The task: find, among 11 crystals that contain germanium, one with a minimum direct gap of 3.87 eV, to within 0.10 eV. Each candidate is calculated separately with PBE in Quantum ESPRESSO 7.5. The atomic positions and cells were first relaxed with PBEsol. We already have the mean atomic mass for all candidates. They are listed here.

```
candidate,structure,mean atomic mass (u)
Ge2TeS,Cm,76
Hf3Ge3N8,C2,62
HfGeO4,Cmmm,53
In2SiGeO7,Cm,40
Ca2GeO4,P-3m1,31
Si2Ge3PbN8,C2,42
SiGeN2O,Cc,29
Si4Ge5Sn,I-4m2,59
Si2GeSnO8,C2/m,31
ZrHfGe2O8,P422,45
SiGeO4,F-43m,27
```

Earlier results for crystals that contain germanium give a useful rule. A higher mean atomic mass mostly comes with a smaller minimum direct gap. So the mean atomic mass guides the choice.

1. The search begins with Si2Ge3PbN8, which gives 1.48 eV.
2. The result is below the target. Next: a crystal with a lower mean atomic mass, namely SiGeO4 (27 u). Result: 4.31 eV.
3. A straight line through the last two results reaches the target at a mean atomic mass near 29 u. The closest candidate still left is SiGeN2O (29 u), which gives 3.91 eV.

This crystal meets the target of 3.87 eV. The search ends after three runs.